Biaxial strain in the (110) plane required for a target density in InAs (zinc blende)

A target density of 5.27 g/cm³, with a tolerance of 0.01 g/cm³, is set for InAs (zinc blende). The required biaxial strain in the (110) plane is located by calculations with PBE in the unnamed plane-wave code. The available settings are limited to 0, +0.75, +1.5 and +2.25 %.

The initial calculation is performed at 0 % and yields 5.32 g/cm³.

Because stretching a crystal usually lowers its density, and the value so far is too high, the search was moved to +0.75 %. A value of 5.27 g/cm³ was found.

The target of 5.27 g/cm³ is thereby met within the tolerance. No further runs are needed.